For FePd2Pt (Heusler), we search for the pressure that brings the mean nearest-neighbour distance to 2.6626 Å. A result within 0.0020 Å counts as a match. The method is PET-OMat-S, and the program is UPET 0.3.1. Only the following settings are possible for the runs: 0, 2, 4, 6 and 8 GPa.

At 0 GPa, the first run gives 2.6916 Å. It is known that pressure usually brings the atoms closer together. The current value is too high, so the next setting was 4 GPa. This run gave 2.6717 Å. A straight line through the last two runs reaches the target at about 5.8 GPa. The nearest setting we can use is 6 GPa. It gives 2.6623 Å. So the target of 2.6626 Å is met within the tolerance. It took three runs.